Search over thickness of a film with (11-20) faces for a target mean nearest-neighbour distance in Ti (hcp)

The target is a mean nearest-neighbour distance of 2.7261 Å ± 0.0020 Å for Ti (hcp). The thickness of a film with (11-20) faces is varied, and each setting is evaluated with PBE in VASP 6.6.1. Only the settings 4.4, 5.9, 7.3 and 8.8 Å can be used for the runs.

At 5.9 Å, the first calculation yielded 2.7327 Å. The value exceeds the target, and with a single point the direction of change is unknown. A second calculation at 4.4 Å gave 2.7247 Å. The required value of 2.7261 Å is reproduced within the tolerance. No further settings were tried.